A band gap of 0.810 eV, to within 0.030 eV, is sought among 14 crystals that contain mercury. One candidate at a time is calculated with LDA in VASP. The geometries used here had been relaxed with PBEsol.

The candidates are listed below together with their known mean atomic mass.

| candidate | structure | mean atomic mass (u) |
|---|---|---|
| LiHg5O3F5 | R3m | 82 |
| ScGaHgO4 | R3m | 54 |
| Mg2Cd3Hg3O8 | Pm | 70 |
| MgZn3Hg2Te6 | Cm | 116 |
| MgZnHgTe3 | C222 | 112 |
| Zn3HgSe4 | Cm | 89 |
| Hg8Te4Se3S | C2/m | 149 |
| CdHg3Te3Se | P4/mmm | 147 |
| MgZn3Hg2Se6 | Cm | 91 |
| NaScCdHg | P4mm | 95 |
| MgZn3Hg2S6 | Cm | 68 |
| Zn3CdHgSe5 | Imm2 | 90 |
| CdHgTeSe | P3m1 | 130 |
| ZnHgSeS | R3m | 94 |

For crystals that contain mercury, a smaller band gap has mostly been found together with a higher mean atomic mass in earlier results, and candidates are chosen on this basis. A first calculation is made for ScGaHgO4, giving 0.951 eV. Too high a value calls for a higher mean atomic mass, and Mg2Cd3Hg3O8, with 70 u, is calculated next, yielding 0.149 eV. A straight line through the last two results puts the target at a mean atomic mass of about 57 u. Of the candidates left, MgZn3Hg2S6 comes nearest, at 68 u. It gives 0.809 eV. The crystal looked for is thus identified, its result matching the target of 0.810 eV.